A value of the biaxial strain in its plane is looked for at which the minimum direct gap of Hf4Se3S5 (single layer) lies within 0.030 eV of 0.888 eV. The calculations are done in VASP 6.6.1 with RPBE. For the relaxation of the crystal structures, which was done before these calculations, PBEsol had been used. It should be kept in mind that runs are possible at -2.4, -1.2, 0, +1.2 and +2.4 % and at no other settings.

At 0 %, the first run gives 0.748 eV.

So far the value is too low. One run is not enough to show which way to go, so the calculation is repeated at -1.2 %, giving 0.579 eV.

By a linear estimate through the last two points, about +1.0 % would be needed. The run is therefore made at +1.2 %, the nearest available setting, and gives 0.906 eV.

The value of 0.906 eV found at +1.2 % lies within the tolerance, so the search is finished after three runs.